Using PBEsol in VASP, I looked for the pressure at which the lattice parameter a of InAuO (Cmme) equals 6.1531 Å to within 0.0040 Å. Only the following settings could be computed: 0, 3, 6 and 9 GPa.

I began with 6 GPa, which gives 6.1239 Å. So far the value was too low. It is well established that pressure usually shortens the lattice parameters, so the next setting to try was 3 GPa, and it gave 6.1527 Å. That result lies within the tolerance, so two runs were all it took.